The aim is to find, by calculation with r2SCAN in VASP, the share of Se replaced by Te for which the lattice parameter a of HfTaSe2S2 (single layer) equals 3.56 Å within 0.01 Å. Calculations are available at 0, 25, 50, 75 and 100 % and at no other settings.

We begin at 25 %, where the calculation yields 3.58 Å.

Because one result cannot indicate the direction, and this one lies above the target, a second point at 75 % is calculated. It comes out at 3.62 Å.

The last step went the wrong way, so the next run is placed on the other side, at 0 %. It gives 3.56 Å.

This lies within the tolerance of the target, and the search ends after three runs.

For reference, the table below lists every run in the sequence in which it was made.

\begin{tabular}{lr}
\hline
share replaced (\%) & a (Å) \\
\hline
25 & 3.58 \\
75 & 3.62 \\
0 & 3.56 \\
\hline
\end{tabular}